We search for the share of Ge replaced by Sn that brings the volume per atom of Si2Ge (C2/m) to 21.80 Å³ ± 0.20 Å³. All runs use PBEsol in the unnamed code. Runs are possible only at 0, 25, 50, 75 and 100 %.

A first calculation at 0 % yields 20.85 Å³.

The search started at an end of the range. That result is too low. The remaining settings all lie on one side. We run 25 % next and obtain 21.66 Å³. The result meets the target of 21.80 Å³ within the tolerance. The search ends after two runs.